Search over pressure for Na2O (antifluorite): the bulk modulus should come to 79.8 GPa within 2.0 GPa. Calculations: PBEsol, VASP 6.6.1. Runs are limited to 0, 2.5, 5 and 7.5 GPa.

The first run, at 0 GPa, gives 48.5 GPa. First run at an extreme setting: the value is too low. All remaining settings lie on one side of it. Next is 2.5 GPa, with a result of 59.8 GPa.

Drawing a straight line through the last two results gives about 6.9 GPa. 7.5 GPa is the nearest setting and yields 79.8 GPa. That lies close enough to the target of 79.8 GPa, and the search stops here after three runs.

Each run from the text above is listed below in the sequence in which it was done.

\begin{tabular}{lr}
\hline
pressure (GPa) & bulk modulus (GPa) \\
\hline
0 & 48.5 \\
2.5 & 59.8 \\
7.5 & 79.8 \\
\hline
\end{tabular}